Question: which of the 13 crystals that contain magnesium reaches a Debye temperature of 205.41 K, within 20.00 K? It is answered by calculating one candidate at a time with PBEsol in VASP.

Known mean nearest-neighbour distances of the candidates, from earlier calculations, are listed below.

| candidate | mean nearest-neighbour distance (Å) |
|---|---|
| Rb2MgF4 (I4/mmm) | 2.24 |
| NaMg2AlSe4 (I-42m) | 2.49 |
| Mg3Te2Se (Immm) | 2.82 |
| Mg2Zn2CdO5 (Imm2) | 2.00 |
| Li4Mg4Bi3As (P-43m) | 2.79 |
| Mg2Hg2Se3S (Fmm2) | 2.52 |
| MgZrTiO5 (Cmc2_1) | 1.95 |
| MgSiN2 (I-42d) | 1.84 |
| MgPbTeSe (R3m) | 2.91 |
| Na2Mg2CS (P4mm) | 2.44 |
| Mg2CdS3 (I-4m2) | 2.46 |
| Mg2ZnCdTe4 (Cm) | 2.71 |
| BaMg2BiAs (C2/m) | 2.89 |

For crystals that contain magnesium, earlier results suggest that a larger mean nearest-neighbour distance mostly comes with a lower Debye temperature. The candidates are picked with this in mind. First comes BaMg2BiAs. Its Debye temperature is 244.93 K. Above the target: a larger mean nearest-neighbour distance is needed, and MgPbTeSe, at 2.91 Å, gives 218.47 K. This is the crystal that was looked for, so the search ends here.